Which of 13 crystals of space group P4/nmm that contain nitrogen comes to a density of 7.083 g/cm³, give or take 0.300 g/cm³? To find out, PBEsol calculations in the unnamed code are run for one candidate at a time. The mean atomic mass of every candidate is already known and is listed below.

```
candidate,mean atomic mass (u)
ZrHfN2,74.4
CaNiBN,30.9
TiCrN2,32.0
TaAlN,74.0
Gd2BiN,134.4
TaCrN,82.3
TiSiN2,26.0
HfTaN,124.5
TiInN2,47.7
In2BiN,113.2
ZrNbN2,53.0
TiTaN,80.9
TiWN,81.9
```

Within crystals of space group P4/nmm that contain nitrogen, previous results suggest that a higher mean atomic mass usually comes with a higher density, so the mean atomic mass serves as a guide.

The search opens with Gd2BiN, for which the result is 9.580 g/cm³. Since the result lies above the target, the next candidate should have a lower mean atomic mass. The crystal In2BiN, with 113.2 u, gives 8.737 g/cm³. Following a straight line through the last two results, the target should lie at a mean atomic mass of about 71.6 u. The nearest candidate still available is TaAlN, with 74.0 u, and it gives 9.455 g/cm³. The result for TaAlN moved away from the target, against the rule of thumb, so the mean atomic mass is clearly not all that counts. The search continues nonetheless. As the result is too high, the search moves to a lower mean atomic mass and takes TiInN2 (47.7 u), which comes out at 7.164 g/cm³. The value is close enough to the target of 7.083 g/cm³, so the search ends with this crystal.